### The lattice parameter a of Sn2TeS (P4/mmm) as a function of the pressure

To find the pressure for which the lattice parameter a of Sn2TeS (P4/mmm) equals 4.2909 Å within 0.0030 Å, we run a series of MACE-MPA-0 calculations in MACE. The choice is restricted to the settings 0, 0.5, 1 and 2 GPa, since runs are possible at these values only.

A first calculation at 0 GPa yields 4.3499 Å. It is well established that pressure usually shortens the lattice parameters. With the current value too high, the sensible next choice is 0.5 GPa, and it yields 4.3343 Å. A linear estimate through the two most recent results points to about 1.89 GPa. At 2 GPa, the nearest setting available, we get 4.2927 Å. With the result inside the tolerance around the target of 4.2909 Å, the search is complete.